Problem: for ScBO3 (R-3c), which biaxial strain in the (0001) plane brings the minimum direct gap to 3.972 eV within 0.010 eV? Each trial is a PBE calculation in VASP. Only the settings 0, +1.2, +2.4 and +3.6 % can be used for runs.

Start at +1.2 %: the result is 4.057 eV.
Too high. A single run does not tell the direction, so we try 0 % as well and get 4.135 eV.
A straight line through the last two runs reaches the target at about +2.5 %. The nearest available setting is +2.4 %, which gives 3.972 eV.
Close enough to 3.972 eV, within the tolerance. Done.